Finding the pressure that gives CoNiPt2Si4 (Pm) its wanted lattice parameter c

Which pressure gives CoNiPt2Si4 (Pm) a lattice parameter c of 5.8850 Å, within 0.0030 Å, is the question here, and calculations with MACE-MPA-0 in MACE settle it. Runs are available at 0, 1.5, 3 and 6 GPa and at no other settings.

A first run at 0 GPa returns 5.8946 Å. The search now has a value that is too high. Because pressure usually shortens the lattice parameters, it turns to 3 GPa, and this run produces 5.8623 Å. The linear estimate from the last two runs points to about 0.9 GPa. We run the nearest available setting, 1.5 GPa, and obtain 5.8777 Å. No available setting meets the target. The target of 5.8850 Å lies between the results for 0 GPa and 1.5 GPa, which are neighbours, and 1.5 GPa comes closest with 5.8777 Å. Linear interpolation between them places the target near 0.9 GPa.

The next table sets out each of these runs in the order in which they were performed.

\begin{tabular}{lr}
\hline
pressure (GPa) & c (Å) \\
\hline
0 & 5.8946 \\
3 & 5.8623 \\
1.5 & 5.8777 \\
\hline
\end{tabular}